**Pressure and the lattice parameter c of Sb2TeSe2 (R-3m)**

At which pressure does Sb2TeSe2 (R-3m) reach a lattice parameter c of 29.00 Å, to within 0.03 Å? This is settled by rVV10 calculations run in the unnamed code. We can run at 0, 0.5, 1 and 2 GPa, with nothing in between.

Run 1, at 2 GPa, comes out at 28.56 Å. Result too low at this point. It is known that pressure usually shortens the lattice parameters. Following that, 1 GPa was tried and gave 28.82 Å.

Fitting a straight line to the last pair of runs points to about 0.31 GPa. At 0.5 GPa, the nearest setting on offer, the result is 28.99 Å. That is within tolerance, so the search stops here.